**Searching among crystals that contain tellurium for a given minimum direct gap**

Calculations with r2SCAN+D3(BJ) in GPAW 26.7.0 are used to find which of 10 crystals that contain tellurium reaches a minimum direct gap of 1.31 eV, within 0.06 eV. We go through the candidates one by one. The mean atomic mass is already known for every candidate. It is listed below.

```
candidate    structure  mean atomic mass (u)
Sb2Te3            C2/m                 125.3
In4Bi2Te8Se         Cm                 131.8
Ga6TeSe5            Cm                  78.4
GaSb3Te2Se4         Cm                 100.6
Mg2In2Te2S3      P-3m1                  70.0
ZnBeTeSe          Pmm2                  70.2
Mo3TeSe5            Cm                  90.0
AlIn7Te8            Cm                 115.7
W4TeSe4S3           Cm                 106.3
Hg2TeO3           Pma2                  96.1
```

Earlier results for crystals that contain tellurium show that those with a higher mean atomic mass mostly have a smaller minimum direct gap. We use this to guide the choice. We start the search with GaSb3Te2Se4 and obtain 0.57 eV. Too low. To bring the value up, we move to a lower mean atomic mass. The next candidate is Ga6TeSe5 with 78.4 u, and it gives 1.30 eV. Ga6TeSe5 gives 1.30 eV, and the target is met. In all, two runs were needed.